Which of 11 crystals of space group Pnnm has a maximum zone-centre phonon frequency without LO shift of 665.51 cm⁻¹, within 10.00 cm⁻¹? The maximum zone-centre phonon frequency without LO shift is calculated for one candidate at a time, with PET-OMat-S in UPET. Values of the volume per atom from earlier calculations are given below for all candidates.

| candidate | volume per atom (Å³) |
|---|---|
| FeSb2 | 20.440 |
| PtAs2 | 19.286 |
| RuSb2 | 21.817 |
| NiAs2 | 16.566 |
| CuPtGe2 | 16.758 |
| PtO2 | 11.030 |
| Pt2B | 13.312 |
| FeS2 | 13.565 |
| IrTe2 | 24.728 |
| Rh2B | 12.102 |
| MoTe2 | 24.349 |

Earlier results for crystals of space group Pnnm show that those with a larger volume per atom mostly have a lower maximum zone-centre phonon frequency without LO shift. This was used to guide the choice of candidates.

First, CuPtGe2 is calculated, giving a maximum zone-centre phonon frequency without LO shift of 259.02 cm⁻¹. The last value lies below the target. Moving to a smaller volume per atom, PtO2 (11.030 Å³) is calculated, and 660.10 cm⁻¹ is obtained. The target of 665.51 cm⁻¹ is matched within the tolerance by this crystal, and the search was closed after two runs.